At which pressure does the mean nearest-neighbour distance of Cs2AgSbI6 (P4/mmm) come to 3.145 Å, within 0.010 Å? Calculations with PBE in Quantum ESPRESSO are used to answer this. Calculations are available only at the following settings: 0, 2, 4 and 6 GPa.

The first run, at 0 GPa, gives 3.225 Å. It is known that pressure usually brings the atoms closer together. With the current value too high, the next run therefore uses 4 GPa and returns 3.079 Å.

A straight line through the last two runs reaches the target at about 2.2 GPa. The nearest available setting is 2 GPa, which gives 3.148 Å. That is close enough to 3.145 Å, and no further runs are made. In total three runs were needed.